**A search over films that contain chlorine for a given ionisation energy**

Which of these 13 films that contain chlorine has an ionisation energy of 8.165 eV, within 0.100 eV? To find out, I calculate the ionisation energy for one candidate at a time with HSE06@PBE in GPAW. Before these calculations, the structures had been relaxed with PBEsol. From earlier calculations, the band gap of each candidate is already known. Here they are:

| candidate | crystal structure | film | band gap (eV) |
|---|---|---|---|
| Cd4SbPCl2(11-20) | – | 9 Å, Sb at the surface | 1.46 |
| CsCl(001) | rock salt | 6.9 Å | 5.88 |
| SrCl2(111) | fluorite | 8.0 Å | 6.58 |
| KClO4(001) | Pnma | 10.9 Å | 7.64 |
| BaCl2(10-10) | – | 14 Å, Cl at the surface | 6.04 |
| K4NaCl5(010) | Immm | 6.2 Å | 6.13 |
| Al2Ga2P2NCl3(100) | – | 10 Å, N at the surface | 3.03 |
| CaClF(111) | – | 8 Å, F at the surface | 6.41 |
| BaHCl(100) | P4/nmm | 10.9 Å | 4.40 |
| Li2HCl(11-20) | R-3m | 11.6 Å | 4.64 |
| Ba3ICl5(10-10) | – | 14 Å, I at the surface | 4.61 |
| Li3Al3Cl2F10(110) | – | 9 Å, Cl at the surface | 6.78 |
| SrClF(11-20) | P6_3/mmc | 6.2 Å | 6.17 |

Among films that contain chlorine, a larger band gap has mostly gone with a higher ionisation energy in earlier results. That helped decide which candidate to try.

The first calculation, for CsCl(001), gave 6.772 eV. The result lies below the target. The next candidate was Li3Al3Cl2F10(110), with a larger band gap of 6.78 eV, and it gave 9.243 eV. The linear estimate from the last two results is a band gap of about 6.39 eV. The remaining candidate nearest to that is CaClF(111), at 6.41 eV, and it gave 7.709 eV. Since the result is below the target, I moved to a larger band gap and took SrCl2(111) (6.58 eV), which gave 8.230 eV. Since that is close enough to 8.165 eV, this crystal is the one the search was meant to find, and the search ends after four runs.